For V4Zn5 (I4/mmm), the question is which biaxial strain in the (001) plane brings the density of states near the Fermi level to 0.63 states/eV per atom, within 0.01 states/eV per atom. This is answered by calculations with LDA in SIESTA 5.4.2. Runs are limited to -1.6, -0.8, 0, +0.8 and +1.6 %, and no intermediate settings are available.

At -0.8 %, the starting point, the result is 0.68 states/eV per atom.

As the result is too high and the direction of change is not yet known, a second calculation follows at -1.6 %. It yields 0.69 states/eV per atom.

Since the last step moved away from the target, the next setting is +0.8 %, in the opposite direction. The result is 0.63 states/eV per atom.

This lies within the tolerance, and the search is complete after three runs in total.

All runs mentioned in this section appear in the table that follows, arranged in the order of their execution.

| strain (%) | DOS within 0.2 eV of the Fermi level (states/eV per atom) |
|---|---|
| -0.8 | 0.68 |
| -1.6 | 0.69 |
| 0.8 | 0.63 |